Aim: among 11 crystals with the zinc-blende structure, find one with a mean nearest-neighbour distance of 3.100 Å, within 0.040 Å. Candidates are calculated one by one with MACE-MPA-0 in MACE.

Known in advance for all candidates: the mean atomic mass.

| candidate | mean atomic mass (u) |
|---|---|
| LiO | 11.47 |
| PdSb | 114.09 |
| HgTe | 164.09 |
| ZnSe | 72.18 |
| BeO | 12.51 |
| ZnS | 48.72 |
| ZnTe | 96.49 |
| LiBr | 43.42 |
| CdTe | 120.00 |
| BiSb | 165.37 |
| TaC | 96.48 |

Among crystals with the zinc-blende structure, those with a higher mean atomic mass have mostly had a larger mean nearest-neighbour distance in earlier results. The choice follows this trend. For PdSb, calculated first, the result is 2.598 Å. A higher mean atomic mass should raise the result. Candidate BiSb (165.37 u) gives 3.107 Å. This crystal is the one sought. Search complete.